### Looking through crystals of four elements for the right minimum direct gap

Here the task was to find, among 13 crystals of four elements, a crystal with a minimum direct gap of 0.6 eV (tolerance 0.1 eV). We worked through them one by one with PBE calculations in VASP. Here is the formation energy for each candidate, as known from earlier calculations.

```
candidate	formation energy (eV/atom)
Cs6IBrO2 (P4/mmm)	-1.27
HfFe2PbO6 (R3)	-1.84
LaTi2CuO6 (P4/mmm)	-2.66
LuScAl2O6 (R32)	-3.24
Ba2LaNbS6 (C2/m)	-1.67
KScTi2O6 (P4/mmm)	-2.80
Cd4P6ICl (C2)	-0.32
Zn2Pb3SeS4 (R3m)	-0.57
Ge4Te2SeS (P2/m)	-0.12
TiTl2CdTe4 (I-42m)	-0.44
Y2AlGaN4 (Pmm2)	-1.04
Cs6ZnCdBr10 (I-42m)	-1.62
NaYZr2O6 (Amm2)	-3.12
```

Among crystals of four elements, earlier results showed a higher formation energy mostly going with a smaller minimum direct gap, and that guided which candidate we picked. The first candidate was LuScAl2O6, and its minimum direct gap came out as 4.0 eV. It was too high, so we went for a crystal with a higher formation energy. That was Cd4P6ICl, at -0.32 eV/atom, and it came out at 1.5 eV. Since the result was above the target, we moved to a higher formation energy and took Ge4Te2SeS (-0.12 eV/atom), which gave 0.2 eV. So this is where the search ended. From the results so far and the rule we followed, the crystal we wanted should have had a formation energy between -0.32 eV/atom and -0.12 eV/atom, but none of the untried candidates fell in that range. The closest we got was Ge4Te2SeS, at 0.2 eV, and that was after three runs.